CdSnSe2 (P-6m2) and the pressure needed for a target lattice parameter a

We look for the pressure that brings the lattice parameter a of CdSnSe2 (P-6m2) to 4.114 Å, within 0.020 Å, using r2SCAN+rVV10 calculations in the unnamed plane-wave code. We can compute the crystal only at 0, 1.5, 3 and 6 GPa.

The search opens at 0 GPa with a result of 4.201 Å. The current value is too high. It is known that pressure usually shortens the lattice parameters, so the search shifts to 3 GPa and finds 4.021 Å.

A linear estimate places the target around 1.4 GPa. We take the nearest setting, 1.5 GPa, and obtain 4.123 Å. This one is within the tolerance, and the search finishes.